Which of these 11 crystals of space group Pmn2_1 that contain aluminium has a density of states near the Fermi level of 0.62 states/eV per atom, within 0.02 states/eV per atom? To answer that, the candidates were calculated one at a time with PBEsol in VASP.

We already have the volume per atom of each candidate from previous calculations. They are:

| candidate | volume per atom (Å³) |
|---|---|
| Al2NiPt | 13.60 |
| AlCuSe2 | 21.51 |
| AlCuRu2 | 13.03 |
| TiAl2Pt | 15.00 |
| TiAl2Co | 13.59 |
| ScTaAl2 | 18.35 |
| Al2CoCu | 12.23 |
| Mn2AlB | 10.79 |
| TiAl2Cu | 14.52 |
| AlAuSeS | 19.10 |
| TiAl2Ni | 13.95 |

Earlier results for crystals of space group Pmn2_1 that contain aluminium show that those with a larger volume per atom mostly have a lower density of states near the Fermi level. That gives a sensible way to choose which candidate to try.

The first candidate is AlCuSe2, and its density of states near the Fermi level comes out at 0.02 states/eV per atom.

Too low, so the next choice is a crystal whose volume per atom is smaller. That is TiAl2Ni, at 13.95 Å³, and it comes out at 0.72 states/eV per atom.

A straight line through the last two results puts the target at a volume per atom of about 15.03 Å³. Of the crystals left, TiAl2Pt comes nearest (15.00 Å³), and it gives 0.67 states/eV per atom.

Too high, so the next choice is a crystal whose volume per atom is larger. That is ScTaAl2, at 18.35 Å³, and it comes out at 0.63 states/eV per atom.

This is close enough to the target of 0.62 states/eV per atom, so the search ends here, after four runs.